Matching a wanted ionisation energy within a set of films with (110) faces

We look for an ionisation energy of 5.64 eV, within 0.04 eV, among 12 films with (110) faces. Each candidate is calculated separately. The method is MS2, the program GPAW 26.7.0. The crystal structures were relaxed beforehand with PBEsol.

The table shows the band gap for each candidate. These values come from earlier calculations.

```
candidate      crystal structure                     film  band gap (eV)
GaAs(110)            zinc blende                   10.0 Å          0.857
GeSn(110)            zinc blende         10.8 Å, H-capped          0.761
PbS(110)               rock salt                   12.5 Å          1.135
CsCl(110)              rock salt                   12.2 Å          4.812
CsLi2Cl3(110)               Cmcm                   14.6 Å          6.098
In2SbAs(110)                   –   9 Å, Sb at the surface          0.697
Ga2SbAs(110)                   –   8 Å, Sb at the surface          0.549
LiAgCl2(110)              P4/mmm                    8.0 Å          1.684
Ga5In2N7(110)                  –  11 Å, In at the surface          0.349
AlIn2N3(110)                   –  11 Å, Al at the surface          0.459
GaP(110)             zinc blende                    7.7 Å          1.434
Al2Ga5N7(110)                  –  11 Å, Al at the surface          1.854
```

We choose the next candidate with a rule from earlier results. For films with (110) faces, the ionisation energy is mostly higher when the band gap is larger.

We begin with GeSn(110) and obtain 4.61 eV. This lies below the target. So we move to a larger band gap. Al2Ga5N7(110) has 1.854 eV and gives 5.55 eV. The value is below the target. Next comes CsCl(110), whose band gap is larger at 4.812 eV. The result is 5.68 eV. It is within the tolerance, so the search ends with this crystal.